Search over strain along [0001] under uniaxial stress for a given mean nearest-neighbour distance of GaIn4As4P (R3m)

This search determines the strain along [0001] under uniaxial stress that gives GaIn4As4P (R3m) a mean nearest-neighbour distance of 2.5385 Å within 0.0010 Å. Each run is a PBEsol calculation in VASP. Only the following settings can be computed: -2.4, -1.2, 0, +1.2 and +2.4 %.

Starting at +2.4 %, the result is 2.5582 Å.

The value so far is too high. Since stretching a crystal usually moves its atoms apart, the next setting is 0 %, which gives 2.5479 Å.

From a straight line through the two latest points, the target lies at about -2.2 %. At -2.4 %, the nearest setting, the result is 2.5390 Å.

The value falls inside the tolerance, which ends the search.

The table below lists all runs described above in the order they were performed.

| strain (%) | mean nearest-neighbour distance (Å) |
|---|---|
| 2.4 | 2.5582 |
| 0 | 2.5479 |
| -2.4 | 2.5390 |